The problem is to find the pressure at which the lattice parameter c of SrCaRu2O6 (I-42m) reaches 7.75 Å, within 0.01 Å. Calculations with PBEsol in Quantum ESPRESSO 7.5 are used to answer it. Runs may be carried out at 0, 4, 8 and 12 GPa, and at no other settings.

A first calculation at 0 GPa gives a value of 7.88 Å.

We know from physics that pressure usually shortens the lattice parameters. With the present value too high, the appropriate next setting is 4 GPa, and the calculation there gives 7.83 Å.

A linear estimate from the last two results places the target near 10.4 GPa. We therefore run at 12 GPa, the nearest setting available, and obtain 7.75 Å.

This lies within the tolerance of the target, and the search ends here after three runs.